The aim is to find the biaxial strain in its plane at which NbReWS6 (single layer) has a band gap of 1.1 eV within 0.1 eV, using HSE06@PBE calculations in GPAW. The structures had been relaxed with r2SCAN before these calculations. Runs are available only at 0, +1.2, +2.4 and +3.6 %.

Run 1 at 0 %: 1.8 eV. The starting run, at the edge of the range, returned a value above the target. This leaves settings on a single side. The run with +2.4 % follows and yields 1.4 eV.

A straight line through the last two runs reaches the target at about +4.2 %. The nearest available setting, +3.6 %, gives 1.1 eV. The search is complete after three runs, since this value is within the tolerance.